Among 15 crystals of three elements, I looked for a volume per atom of 18.65 Å³ to within 1.00 Å³, calculating one candidate at a time with rev-vdW-DF2 in VASP.

I started from the known mean atomic mass of each candidate:

| candidate | mean atomic mass (u) |
|---|---|
| ScNiSb (half-Heusler) | 75 |
| TaPtSe4 (P2/m) | 115 |
| FeBN2 (P-6m2) | 24 |
| ZnTe2C (R3m) | 83 |
| Cr3WO12 (Pm) | 33 |
| HgPbTe2 (P3m1) | 166 |
| Pb2SeS (P4mm) | 131 |
| TaMo3S8 (P-6m2) | 60 |
| Mg2H2O3 (P-3m1) | 14 |
| Ni3Pt2Ru3 (P4mm) | 109 |
| CaPbCl4 (P4/nmm) | 65 |
| In2BiBr (P-6m2) | 130 |
| AlB3P4 (Pmm2) | 23 |
| B2SbN3 (R-3c) | 31 |
| Ga5Sb4P (P4/mmm) | 87 |

Among crystals of three elements, earlier results suggest that a higher mean atomic mass mostly goes with a larger volume per atom. That gave me a way to choose.

I began with B2SbN3 and got 10.83 Å³.

That is too low, so next comes a crystal with a higher mean atomic mass: ScNiSb, with 75 u. It gives 18.73 Å³.

That value is what I was looking for, so the search ends with this crystal.